Calculations with PET-OMat-S+D3(BJ) in UPET were used to determine at which pressure the density of TaSbCl8 (Cmmm) came to 3.70 g/cm³, within 0.02 g/cm³. Runs could be performed only at 0, 0.5, 1, 1.5 and 2 GPa.

Starting at 1.5 GPa, the first result was 3.88 g/cm³. Because pressure raises the density, and the value obtained so far was too high, the appropriate next setting was 0.5 GPa. It gave 3.70 g/cm³. The search was therefore finished, having reached 3.70 g/cm³ within the tolerance.